Aim of these runs: find the pressure at which the volume per atom of Sr2NiIrO6 (I4/m) comes to 11.712 Å³ within 0.060 Å³. Method: MACE-MPA-0, program: MACE 0.3.16. The settings available to me are 0, 4, 8, 12 and 16 GPa, and no others.

At 0 GPa the first run gives 12.687 Å³. The last result is too high, and pressure lowers the volume per atom. I therefore chose 8 GPa as the next setting. Result: 12.024 Å³. A straight line through the last two runs reaches the target at about 11.8 GPa. The nearest available setting is 12 GPa, which gives 11.753 Å³. That is inside the tolerance, and I need no further runs.